Searching among crystals of space group I4/mmm for a particular mean nearest-neighbour distance

Among 11 crystals of space group I4/mmm, I looked for a mean nearest-neighbour distance of 2.5273 Å to within 0.0300 Å, calculating one candidate at a time with r2SCAN in VASP.

Here is the mean atomic mass of each candidate, known in advance:

| candidate | mean atomic mass (u) |
|---|---|
| BaPt2B2 | 110 |
| TiBe12 | 12 |
| Al3Fe2 | 39 |
| BaCaPd4Sb4 | 109 |
| Pb4Bi2O | 180 |
| Zn3Ge | 67 |
| ZnPb2Te2Se | 136 |
| NdZn2Si2 | 66 |
| Cs2NaLaBr4Cl2 | 82 |
| AlCu2 | 51 |
| Ba2SrSn4PbO12 | 62 |

In earlier results for crystals of space group I4/mmm, a higher mean atomic mass is mostly paired with a larger mean nearest-neighbour distance. I used that pattern to decide which candidate to try.

The search opens with Pb4Bi2O, whose mean nearest-neighbour distance turns out to be 2.7759 Å. Since the value is too high, I chose ZnPb2Te2Se, with a mean atomic mass of 136 u, which is lower. The result is 2.6943 Å. Fitting a straight line to the last two results suggests a mean atomic mass of about 46 u. The nearest remaining candidate, AlCu2 with 51 u, gives 2.5212 Å. So this is the crystal the search was meant to find.